The band gap of crystals of space group R-3 and the search for a target value

The question is which of 11 crystals of space group R-3 reaches a band gap of 3.02 eV, to within 0.20 eV. Each candidate is calculated in turn using PBEsol in Quantum ESPRESSO 7.5. The formation energy of each candidate is known from earlier calculations and is listed in the table below.

| candidate | formation energy (eV/atom) |
|---|---|
| LiTa2AgO6 | −2.38 |
| NbGa10Mo | −0.15 |
| La2MgHfO6 | −3.41 |
| NaLiN2O6 | −1.08 |
| ScAl3O6 | −3.18 |
| LiBrF6 | −1.45 |
| Li2TaSbO6 | −2.23 |
| La3Rh2 | −0.60 |
| Na2TaOsO6 | −2.01 |
| NaNbO3 | −2.58 |
| Hf2ZnHgO6 | −2.47 |

Earlier results for crystals of space group R-3 show that those with a higher formation energy mostly have a smaller band gap. This was used to guide the choice of the next candidate. The first calculation, for La2MgHfO6, gives 4.39 eV. Too high, so a crystal with a higher formation energy is tried: NaNbO3, at −2.58 eV/atom, which gives 4.12 eV. Because this is too high, we move to a higher formation energy and calculate Li2TaSbO6, whose formation energy is −2.23 eV/atom. This gives 3.06 eV. The search stopped here, since this crystal gives the required value within the tolerance.